This search went through 10 crystals of space group I-4m2 to find one with a minimum direct gap of 3.5 eV, within 0.1 eV, with the minimum direct gap obtained for each candidate in turn from PBE calculations in SIESTA 5.4.2. All structures used here had first been relaxed with LDA. The mean atomic mass of each candidate was already known and is listed below.

```
candidate   mean atomic mass (u)
TaNbIn2O8                     53
LuNbSiGeO8                    41
ZnCd6S7                       69
TaNbAl2O8                     38
ScNbSiGeO8                    31
NbAlSiGeO8                    29
LaNbSiGeO8                    38
YNbSiGeO8                     34
TaNbB2O8                      35
TaNbGa2O8                     45
```

For crystals of space group I-4m2, earlier results had shown that the mean atomic mass and the minimum direct gap mostly moved in opposite directions, with a higher mean atomic mass giving a smaller minimum direct gap. We relied on this when choosing. The search began with TaNbGa2O8. Its minimum direct gap was calculated as 3.3 eV. Because the last result was too low, LuNbSiGeO8, with a lower mean atomic mass of 41 u, was calculated next and gave 3.2 eV. Against expectation from the rule of thumb, the value for LuNbSiGeO8 moved away from the target, so other factors besides mean atomic mass played a part. The search was continued. Since the value was too low, the next candidate had a lower mean atomic mass. This was TaNbB2O8, with a mean atomic mass of 35 u, and it gave 3.1 eV. With TaNbB2O8, the result moved away from the target although the rule of thumb suggested otherwise, so the mean atomic mass was not the only factor at work. The search continued. Since the value was too low, the next candidate had a lower mean atomic mass. This was ScNbSiGeO8, with a mean atomic mass of 31 u, and it gave 3.5 eV. With this result close enough to 3.5 eV, the search among the crystals was complete.